### Search among crystals of three elements for a target mean nearest-neighbour distance

Among 11 crystals of three elements, we look for one with a mean nearest-neighbour distance of 2.5332 Å within 0.0200 Å. The mean nearest-neighbour distance is calculated for one candidate at a time with r2SCAN in VASP. Below, each candidate is listed with its known mean atomic mass.

| candidate | structure | mean atomic mass (u) |
|---|---|---|
| B2SbAs | R3m | 55 |
| FePI | Pmn2_1 | 71 |
| LiRh2Si2 | P4/mbm | 54 |
| Si3GeO8 | Fmm2 | 24 |
| Nb3Al2Mo3 | Pmm2 | 78 |
| VNiSb | half-Heusler | 77 |
| Pt3WSi4 | Pm | 110 |
| TaVN2 | P4/mmm | 65 |
| Rb2HgF4 | I4/mmm | 64 |
| TiNbN2 | Imma | 42 |
| Zn8Te7Se | Pmm2 | 93 |

The choice of candidates is guided by earlier results for crystals of three elements. In these, the mean nearest-neighbour distance is mostly larger when the mean atomic mass is higher.

The first calculation, for Nb3Al2Mo3, gives 2.5869 Å.

This result is too high, so the next candidate should have a lower mean atomic mass. It is FePI, with a mean atomic mass of 71 u, and gives 2.3750 Å.

A linear estimate from the last two results places the target near a mean atomic mass of 76 u. The closest remaining candidate is VNiSb, at 77 u, which gives 2.5419 Å.

This crystal meets the target within the tolerance. The search is complete.